This section searches 16 crystals of space group P6/mmm that contain boron for a volume per atom of 13.9 Å³, with a tolerance of 0.2 Å³. The volume per atom is calculated for each candidate in turn, with PET-OMat-S in UPET. The candidates and their known mean atomic mass are as follows:

| candidate | mean atomic mass (u) |
|---|---|
| ScB2 | 22.19 |
| ZrCr3B2 | 44.81 |
| TiTaB4 | 45.34 |
| Mg2MoB6 | 23.27 |
| ZrB2 | 37.61 |
| YPt4B | 146.67 |
| MgB2 | 15.31 |
| Ce2Pt3Ru3B4 | 100.99 |
| ZrTi3B8 | 26.78 |
| NaPt3B | 123.81 |
| DyIr3B2 | 126.80 |
| LuRu3B2 | 83.30 |
| Mg2CrB6 | 18.39 |
| ZrNb3B8 | 38.04 |
| La2Pt3Ru3B4 | 100.79 |
| YCo4B | 55.91 |

Among crystals of space group P6/mmm that contain boron, a higher mean atomic mass has mostly gone with a larger volume per atom in earlier results, and the search uses this as a guide. For the first candidate, NaPt3B, the result is 15.1 Å³. Since the value is too high, the search turns to a lower mean atomic mass, choosing Ce2Pt3Ru3B4 (100.99 u). It gives 13.9 Å³. This is the crystal the search was looking for, found after two runs.